### Finding the pressure that gives Si13Ge (Cm) the wanted mean nearest-neighbour distance

Goal: find the pressure at which Si13Ge (Cm) has a mean nearest-neighbour distance of 2.3461 Å, give or take 0.0006 Å. Method: PBEsol in VASP 6.6.1. For this check, the available settings are 0, 0.5, 1 and 1.5 GPa, so the answer has to come from one of those.

Starting at 0 GPa gives 2.3547 Å. Pressure usually brings the atoms closer together. Given that the value is too high, 0.5 GPa is the sensible next setting, and it gives 2.3505 Å. A straight line through the last two runs reaches the target at about 1.02 GPa. The nearest available setting is 1 GPa, which gives 2.3464 Å. Close enough to the target of 2.3461 Å. Done after three runs.

A summary of each run follows, listed in the order it was done.

```json
[
  {"pressure (GPa)": 0, "mean nearest-neighbour distance (Å)": 2.3547},
  {"pressure (GPa)": 0.5, "mean nearest-neighbour distance (Å)": 2.3505},
  {"pressure (GPa)": 1, "mean nearest-neighbour distance (Å)": 2.3464}
]
```